# Which of the crystals that contain magnesium meets a target maximum zone-centre phonon frequency without LO shift

This search uses PBEsol in the unnamed plane-wave code to calculate the maximum zone-centre phonon frequency without LO shift of 15 crystals that contain magnesium, one at a time, until one comes to 348 cm⁻¹ within 20 cm⁻¹.

Here is the volume per atom for each candidate, taken from earlier calculations.

| candidate | volume per atom (Å³) |
|---|---|
| Mg4Te3S (Cm) | 30.262 |
| MgZnO2 (R3m) | 11.831 |
| BaMgTi2O6 (R3m) | 12.292 |
| MgIn2O4 (spinel) | 12.806 |
| MgZrTiO5 (Cmc2_1) | 12.328 |
| SrMg2F6 (P-3m1) | 12.003 |
| Mg2SnO4 (Imma) | 11.613 |
| MgZnS2 (I-42d) | 20.846 |
| Ca3MgC4N8 (R-3m) | 13.334 |
| MgBeGe2As4 (I-4) | 22.027 |
| LaMg2TaO6 (P4/mmm) | 15.191 |
| MgZn3Se4 (Cm) | 23.284 |
| Mg3ZnS4 (P-43m) | 21.696 |
| MgZnHgTe3 (P3m1) | 31.873 |
| MgZnSnO3 (P3m1) | 14.196 |

Previous results for crystals that contain magnesium point to a simple pattern. Where the volume per atom is larger, the maximum zone-centre phonon frequency without LO shift is mostly lower, and the search follows that. Candidate one is MgZnHgTe3, and it gives 259 cm⁻¹. That is too low, so a crystal with a smaller volume per atom is next: Mg4Te3S, whose volume per atom is 30.262 Å³. It gives 308 cm⁻¹. The result is below the target. Moving to a smaller volume per atom, we try MgZn3Se4 (23.284 Å³), which gives 310 cm⁻¹. Since the value falls short, we turn to Mg3ZnS4, with a smaller volume per atom of 21.696 Å³. The result is 340 cm⁻¹. This crystal meets the target, so the search is done.